## Looking for the right ionisation energy among films with (11-20) faces

The task is to find, among 13 films with (11-20) faces, a crystal whose ionisation energy is 4.6 eV within 0.1 eV. We use r2SCAN in VASP and calculate one candidate after the other.

The table below lists the band gap for each candidate, taken from earlier calculations.

```
candidate          crystal structure   film  band gap (eV)
Si2Ge2SnC(11-20)                P3m1  3.8 Å           0.78
AgHF2(11-20)                    R-3m  7.4 Å           2.33
CuRhO2(11-20)                   R-3m  9.2 Å           0.21
NaBiF4(11-20)                   R-3m  4.0 Å           5.00
GaInSbP(11-20)                  P3m1  4.2 Å           1.62
Al3As2P(11-20)                  P3m1  7.9 Å           1.58
In3AsP2(11-20)                  P3m1  6.3 Å           0.87
AlCdAsSe(11-20)                  R3m  8.2 Å           2.08
ZnAlAsSe(11-20)                  R3m  6.0 Å           1.35
Cd2HgS3(11-20)                  P3m1  8.3 Å           1.65
MgZnSeS(11-20)                   R3m  8.1 Å           3.09
AlGa2Sb2As(11-20)               P3m1  8.5 Å           1.04
CdHg2Te2Se(11-20)               P3m1  6.9 Å           1.26
```

For films with (11-20) faces, a larger band gap mostly goes with a higher ionisation energy, according to earlier results. This helps us decide which candidate to try.

1. For AlCdAsSe(11-20), our first candidate, the calculation gives 5.9 eV.
2. That is too high, so the next candidate should have a smaller band gap: CuRhO2(11-20), with 0.21 eV. It gives 4.7 eV.

The result is within the tolerance, and this crystal is the one the search was after.